Calculations (PBEsol, FLEUR MaX-R8.1) are used to find at which biaxial strain in the (11-20) plane the Fermi velocity of LaGa2 (P6/mmm) equals 4.395 ×10⁵ m/s, to within 0.010 ×10⁵ m/s. No settings other than -3.6, -2.4, -1.2 and 0 % can be run.

At 0 %, 4.454 ×10⁵ m/s is obtained. With the first value too high and the first setting already at the edge of the range, all remaining candidates lie on one side. The run at -2.4 % followed, giving 4.314 ×10⁵ m/s. A straight line through the last two runs reaches the target at about -1.0 %. The nearest available setting, -1.2 %, gives 4.391 ×10⁵ m/s. The value is within the tolerance, and the search was stopped here, after three runs.